A search of crystals of three elements for a specified mean nearest-neighbour distance

Using PBEsol in VASP 6.6.1, the mean nearest-neighbour distance is calculated for one candidate after another, in order to find which of 13 crystals of three elements reaches 2.64 Å within 0.04 Å.

The table below lists the mean atomic mass of each candidate, which is already known.

| candidate | mean atomic mass (u) |
|---|---|
| Mg2As2O7 (C2/m) | 28.2 |
| Ag2AuSb (P-3m1) | 133.6 |
| RbNbSe3 (Amm2) | 83.1 |
| MgCuP (Pnma) | 39.6 |
| Zr3NbO8 (Pmmm) | 41.2 |
| GeSn3O8 (C222) | 46.4 |
| Ni3PdGe4 (Pm) | 71.6 |
| Ta3MoO6 (R3) | 73.5 |
| NaInO (P4/mmm) | 51.3 |
| VSbO4 (P4/nbm) | 39.4 |
| HfWO4 (P4/mmm) | 71.1 |
| Na3PS4 (P-42_1c) | 28.5 |
| YScSb2 (P4/mmm) | 94.3 |

Earlier results for crystals of three elements show that those with a higher mean atomic mass mostly have a larger mean nearest-neighbour distance. This guides the choice of candidates.

The search begins with GeSn3O8. Its mean nearest-neighbour distance is calculated to be 1.97 Å.

As the value falls short of the target, the next candidate should have a higher mean atomic mass. This is YScSb2, at 94.3 u, which gives 2.99 Å.

The last two results suggest, by a linear estimate, a mean atomic mass of about 77.9 u. Ta3MoO6 is closest among those left, at 73.5 u. It yields 2.09 Å.

A straight line through the last two results puts the target at a mean atomic mass of about 86.2 u. Of the crystals left, RbNbSe3 comes nearest, with 83.1 u. It gives 2.63 Å.

This crystal is therefore the one sought, and the search ends.